## Volume per atom of TiAl3O6 (R3) as a function of share of Al replaced by Ga

At which share of Al replaced by Ga does the volume per atom of TiAl3O6 (R3) reach 9.434 Å³, within 0.070 Å³? SevenNet-l3i5 calculations in SevenNet 0.13.0 answer this. Calculations are available only at 0, 33.3, 66.7 and 100 %.

At 66.7 %, the starting point, the result is 9.963 Å³. The value is above the target. With one point the direction is unknown, so the next run is at 33.3 %, giving 9.608 Å³.

The last step went the right way but not far enough, so 0 % is next. It gives 9.280 Å³. The target of 9.434 Å³ lies between the results for 0 % and 33.3 %, which are neighbouring settings, but neither result is within the tolerance. The closest is 0 %, with 9.280 Å³. A straight line between the two results reaches the target at about 16 %.

The runs described above appear in the following table in order of execution.

```
share replaced (%),volume per atom (Å³)
66.7,9.963
33.3,9.608
0,9.280
```